Which of 11 crystals of space group R3c has an elastic constant C33 of 261.84 GPa, within 7.00 GPa? The elastic constant C33 is calculated for one candidate at a time, with PBEsol in the unnamed code.

The volume per atom of each candidate is known from earlier calculations and is listed below.

| candidate | volume per atom (Å³) |
|---|---|
| ScAlO3 | 9.736 |
| NaBiO3 | 13.297 |
| LiTaSe3 | 21.324 |
| AlInO3 | 10.204 |
| ScInO3 | 12.143 |
| TiAlO3 | 9.464 |
| LiTaO3 | 10.502 |
| HfCdO3 | 12.663 |
| YInO3 | 13.492 |
| ScGaO3 | 10.576 |
| Li3BiSe3 | 21.830 |

Earlier results indicate that, for crystals of space group R3c, the elastic constant C33 is mostly lower where the volume per atom is larger. The choice of candidates follows this pattern.

The first candidate is HfCdO3, and its elastic constant C33 comes out as 219.94 GPa. The result lies below the target. The next candidate therefore has a smaller volume per atom: LiTaO3, at 10.502 Å³, which gives 271.48 GPa. A linear estimate from the last two results places the target near a volume per atom of 10.906 Å³. The closest remaining candidate is ScGaO3 (10.576 Å³), which yields 253.59 GPa. The search ends here without a match. From the results so far and the rule that guided the search, the wanted crystal should have a volume per atom between 10.502 Å³ and 10.576 Å³, but none of the untried candidates falls in that range. The closest result came from ScGaO3, at 253.59 GPa.